Target effective electron mass: 0.310 mₑ, within 0.060 mₑ. Candidates: 13 crystals of space group Pm. Calculated one by one, PBEsol, VASP. Earlier calculations give the band gap of each candidate. They are listed below.

| candidate | band gap (eV) |
|---|---|
| Cu4BiSb3S8 | 0.542 |
| Zn6WMoN8 | 2.220 |
| BaSnC2S2N2Cl2 | 2.484 |
| Al4Ga2Sb3As3 | 0.387 |
| AlGaSbP | 0.299 |
| ScGaInN3 | 1.028 |
| MgCd3Sn2O8 | 0.925 |
| NaAgH2S2 | 1.577 |
| NaLiLa2Sn4O12 | 2.270 |
| Cd6TeSe3S2 | 0.313 |
| Zn2Pb6Se5S3 | 0.496 |
| ZnPb3SeS3 | 0.724 |
| Ca2TeSeO6 | 1.857 |

We pick using a trend seen before in crystals of space group Pm. Those with a larger band gap mostly have a larger effective electron mass. The trend is not assumed beyond crystals of space group Pm.

First calculation, Cu4BiSb3S8: 0.561 mₑ. Over target, so smaller band gap next. Candidate AlGaSbP, band gap 0.299 eV. Result: 0.079 mₑ. Linear estimate: band gap near 0.415 eV. Nearest remaining candidate is Al4Ga2Sb3As3, at 0.387 eV. Got 0.061 mₑ. Al4Ga2Sb3As3 breaks the trend. Cannot rely on band gap alone. Search goes on. Under target, so larger band gap next. Candidate Zn2Pb6Se5S3, band gap 0.496 eV. Result: 0.296 mₑ. The crystal we looked for is found. The search ends.